The question addressed here is what share of N replaced by C gives Ta3NbN4O4 (Cm) a lattice parameter c of 6.6983 Å, to within 0.0020 Å. Each step is a calculation with PBEsol, carried out in the unnamed code. The available settings are limited to 0, 8.33, 12.5 and 25 %.

At 8.33 %, the starting point, the result is 6.7099 Å.
Being too high, the first result leaves the direction open. A second run at 0 % returns 6.6982 Å.
The result falls within the tolerance, which completes the search.